Candidates among crystals that contain oxygen for a wanted elastic constant C44

I looked for an elastic constant C44 of 99 GPa, within 2 GPa, among 8 crystals that contain oxygen. Each candidate was calculated in turn, using PBEsol in Quantum ESPRESSO 7.5.

Earlier calculations give the formation energy for each candidate:

| candidate | formation energy (eV/atom) |
|---|---|
| LiCoSeO (R3m) | −0.974 |
| CdCO3 (R-3c) | −1.415 |
| ScInO3 (P6_3/mmc) | −2.590 |
| LiBiO3 (R3c) | −1.239 |
| KBa2BrO6 (Fm-3m) | −1.453 |
| LiCoO2 (R-3m) | −1.582 |
| KLaTi2O6 (P4/mmm) | −3.172 |
| YPO4 (I4_1/amd) | −3.136 |

Earlier results for crystals that contain oxygen show that those with a higher formation energy mostly have a lower elastic constant C44. I used that to pick the next candidate.

I started with LiCoO2, which gave 62 GPa. The result was below the target. So I went to a lower formation energy and chose ScInO3 (−2.590 eV/atom). That gave 65 GPa. Too low. Next was KLaTi2O6, with a lower formation energy of −3.172 eV/atom. The result was 98 GPa. That matches 99 GPa within the tolerance. This is the one. It took three runs.